Using GFN1-xTB in tblite 0.8.0, we go through 12 crystals that contain nitrogen one by one, looking for a shear modulus of 53.0 GPa within 4.0 GPa.

Earlier calculations give the volume per atom of each candidate, listed below.

| candidate | structure | volume per atom (Å³) |
|---|---|---|
| HfTi3C2N2 | Pmmm | 10.035 |
| Al2In3P4N | R3m | 22.599 |
| B3AsN2 | Cm | 10.277 |
| HfSi4GeN8 | P1 | 11.278 |
| TiSi5N8 | I-4 | 10.400 |
| Al6GaAs6N | Cm | 20.130 |
| BN | wurtzite | 5.907 |
| ScAlGa2In4N8 | C2 | 13.556 |
| Si5CN8 | I-4 | 9.473 |
| Al4AsP2N | Pm | 19.192 |
| ZrSi4GeN8 | I-4 | 11.216 |
| AlIn3P3N | P3m1 | 22.898 |

In earlier results for crystals that contain nitrogen, the ones whose volume per atom is larger mostly have a shear modulus that is lower, so the volume per atom is a useful guide here. First up is HfTi3C2N2, with a shear modulus of 122.0 GPa. The result is too high, so the next volume per atom should be larger. ScAlGa2In4N8 has 13.556 Å³. It gives 33.9 GPa. From a straight line through the last two results, the target lies at a volume per atom of about 12.793 Å³. The best match left is HfSi4GeN8, with 11.278 Å³, and it gives 54.1 GPa. That matches the target of 53.0 GPa, and the search ends after three runs.